The question is at which biaxial strain in the (0001) plane the minimum direct gap of MgSnO3 (R-3) reaches 3.08 eV, to within 0.01 eV. We answer it by calculation with revPBE in FLEUR. The crystal structures were relaxed beforehand with PBEsol. It is worth stating the constraint explicitly: the only settings available for runs are -1.5, -1, -0.5 and 0 %.

A first run at -1.5 % yields 3.23 eV. With the first run at one end of the range and its value too high, there is only one direction left to search. -0.5 % comes next and yields 3.15 eV.

The straight line through the two most recent results crosses the target close to +0.37 %. So we run at 0 %, the nearest setting, and get 3.08 eV. The result is close enough to the target of 3.08 eV, and no further runs are needed.